The question is at which biaxial strain in the (0001) plane the band gap of WMoSe4 (P-6m2) reaches 0.757 eV, to within 0.007 eV. Calculations with SIESTA at the LDA level are used to answer it. Calculations are, however, available only at -1.2, 0, +1.2 and +2.4 %, so the answer must be drawn from these settings alone.

The calculation at +2.4 % returns 0.660 eV. At the extreme setting tried first, the value came out too low. This leaves only the settings on one side of it, and of these +1.2 % is the next to be tried, yielding 0.728 eV. The direction was correct and the distance insufficient. A run at 0 %, further along, gives 0.754 eV. The target of 0.757 eV is thereby met to within the tolerance, and the search stops here.

The runs described above are listed in the table below, in the order in which they were carried out.

```
strain (%)  band gap (eV)
2.4                 0.660
1.2                 0.728
0                   0.754
```